Searching among films that contain arsenic for a given work function

The problem is to find which of 17 films that contain arsenic has a work function of 4.61 eV, within 0.07 eV. The work function is calculated with PBEsol in VASP 6.6.1, for one candidate at a time.

For each candidate, the mean nearest-neighbour distance has already been calculated. The table gives these values.

| candidate | crystal structure | film | mean nearest-neighbour distance (Å) |
|---|---|---|---|
| NiAs2(001) | – | 9 Å, Ni at the surface | 2.274 |
| WAs(110) | I4_1md | 4.7 Å | 2.548 |
| CoAs(010) | Pnma | 3.4 Å | 2.300 |
| AlB4As5(11-20) | R3m | 5.3 Å | 2.085 |
| MnCoAs(100) | Pmm2 | 5.3 Å | 2.350 |
| CaCo2As2(101) | – | 7 Å, As at the surface | 2.373 |
| AlNi2As(010) | Pmc2_1 | 5.6 Å | 2.315 |
| ZnNiAs2Te2(100) | Pmn2_1 | 6.5 Å | 2.416 |
| BAs(110) | zinc blende | 5.1 Å | 2.042 |
| Y2Al3As2(001) | – | 14 Å, As at the surface | 2.727 |
| TaAsP(100) | C2/m | 8.0 Å | 2.508 |
| SnAs(110) | – | 12 Å, Sn at the surface | 2.750 |
| PrAs(001) | rock salt | 5.9 Å | 2.910 |
| Li6SbAs(10-10) | R-3m | 5.2 Å | 2.494 |
| Ta2AsP(010) | Imm2 | 10.2 Å | 2.513 |
| In5Sb3As2(100) | – | 14 Å, As at the surface | 2.855 |
| BaNi2As2(001) | C2/m | 11.7 Å | 2.481 |

Since earlier results for films that contain arsenic show that a larger mean nearest-neighbour distance mostly accompanies a smaller work function, we let the mean nearest-neighbour distance guide the choice.

1. The first calculation, for CoAs(010), yields a work function of 4.94 eV.
2. As the result is too high, we proceed to ZnNiAs2Te2(100), whose mean nearest-neighbour distance of 2.416 Å is larger. The calculation gives 4.51 eV.
3. From a linear estimate based on the last two results, the target should lie at a mean nearest-neighbour distance of about 2.389 Å. The nearest candidate left is CaCo2As2(101) (2.373 Å), which gives 4.52 eV.
4. The value lies below the target, which points to a crystal with a smaller mean nearest-neighbour distance. For MnCoAs(100), with 2.350 Å, the result is 4.32 eV.
5. The result for MnCoAs(100) has moved away from the target, contrary to the rule of thumb. Evidently the mean nearest-neighbour distance is not all that determines the outcome. The search continues. As the result is too low, we proceed to AlNi2As(010), whose mean nearest-neighbour distance of 2.315 Å is smaller. The calculation gives 4.58 eV.

The value is within the tolerance of the target, and this crystal is the one sought.